I looked for a crystal among 13 crystals of space group P4/mmm whose basal-plane phonon-limited resistivity at 300 K is 5 μΩ cm to within 1 μΩ cm, computing one at a time with PBEsol in the unnamed plane-wave code. Previous calculations provide the Drude plasma energy for each candidate, listed below.

| candidate | Drude plasma energy (eV) |
|---|---|
| TiTaCN | 7.6 |
| Cu5Ag | 8.5 |
| Al3Ni2Ag | 7.0 |
| TiVB2 | 6.0 |
| ZrVB2 | 5.8 |
| Ta3Nb | 8.8 |
| W3Mo | 7.7 |
| HfVB2 | 5.9 |
| AlRh2Mo | 5.2 |
| ZnNi | 6.4 |
| CoMoSi4 | 4.0 |
| Y3Zn2Cu | 3.4 |
| RhW | 7.2 |

Going by past results for crystals of space group P4/mmm, those with a higher Drude plasma energy mostly show a lower basal-plane phonon-limited resistivity at 300 K, and the candidate is chosen accordingly.

First up: HfVB2, giving 9 μΩ cm.

Too high. A higher Drude plasma energy should help, so ZnNi (6.4 eV) comes next and yields 5 μΩ cm.

It matches 5 μΩ cm, which ends the search after two runs.